The question is which of 12 crystals that contain yttrium has a transverse speed of sound of 4.08 km/s, within 0.10 km/s. I calculated the transverse speed of sound for one candidate at a time, with PBEsol in the unnamed plane-wave code.

I looked up the mean nearest-neighbour distance for each candidate in earlier calculations. The table below lists them.

```
candidate   structure  mean nearest-neighbour distance (Å)
YPb3       Cu3Au type                               3.3991
NaYSeS             Cm                               2.7921
YSn3       Cu3Au type                               3.2844
Y3Sc2InN6        P3m1                               2.3264
YInN2          P4/mmm                               2.3847
Y2CdSiO6          R-3                               1.9302
YScSi2O7           C2                               1.7284
LaYTa2O8           C2                               1.9735
Y2TaAs3O         Immm                               2.4508
Y3Zn2Pd        P4/mmm                               3.0128
Y2TaP3O          Immm                               2.3858
YSc2In2N5          P1                               2.2507
```

Earlier results tell us something about crystals that contain yttrium. When the mean nearest-neighbour distance is larger, the transverse speed of sound is mostly lower. I relied on that.

1. YSn3 came first. Its transverse speed of sound is 1.69 km/s.
2. The value is too low. Next came LaYTa2O8, with a smaller mean nearest-neighbour distance of 1.9735 Å. That gives 2.97 km/s.
3. This falls short. YScSi2O7 has a smaller mean nearest-neighbour distance, 1.7284 Å, so I tried it next. It gives 4.11 km/s.

That matches the target of 4.08 km/s. The search ends with this crystal, after three runs.